It was to be determined which of 9 crystals that contain sulfur has a volume per atom of 28.30 Å³ within 0.50 Å³. Candidates were calculated one after the other using GPAW 26.7.0 at the PBE level. The table below gives the previously known mean atomic mass of each candidate.

| candidate | mean atomic mass (u) |
|---|---|
| Pb2SeS (R-3m) | 131.4 |
| CuBS2 (R3m) | 34.6 |
| Ge2TeS (P4/mmm) | 76.2 |
| Zn2Cd2TeS3 (P3m1) | 72.4 |
| Ga2CS (R3m) | 45.9 |
| NaLiH2S2 (Pccm) | 16.0 |
| NaAg3Ge2S6 (P1) | 57.0 |
| PdPt2S3 (Cmc2_1) | 98.8 |
| Ta3VS10 (P4mm) | 65.3 |

The selection is guided by earlier results for crystals that contain sulfur, in which a higher mean atomic mass mostly went with a larger volume per atom. The calculations began with Ge2TeS, whose volume per atom came out as 23.81 Å³. A result below the target was obtained, so PdPt2S3 was selected, having a higher mean atomic mass of 98.8 u. The calculation gave 18.36 Å³. The result for PdPt2S3 moved away from the target, contrary to the rule of thumb. The mean atomic mass is therefore not the only factor, and the search was continued. Since the last result was too low, a candidate with a higher mean atomic mass was taken. For Pb2SeS (131.4 u), 28.41 Å³ was obtained. This crystal meets the tolerance and is recorded as the result of the search, which required three runs.